The aim is to find the biaxial strain in the (11-20) plane at which the volume per atom of Si4GeSnC4 (P3m1) reaches 13.75 Å³, to within 0.03 Å³. Calculations with PBE in GPAW are used for this. Only the following settings can be calculated: -1.6, -0.8, 0, +0.8 and +1.6 %.

A first run at 0 % yields 13.43 Å³. The value so far is too low. Since stretching a crystal usually gives it more volume, the next setting is +0.8 %, which gives 13.59 Å³. A linear estimate from the last two runs puts the target near +1.60 %. The closest setting available, +1.6 %, gives 13.76 Å³. The result is close enough to the target, and no further runs are needed.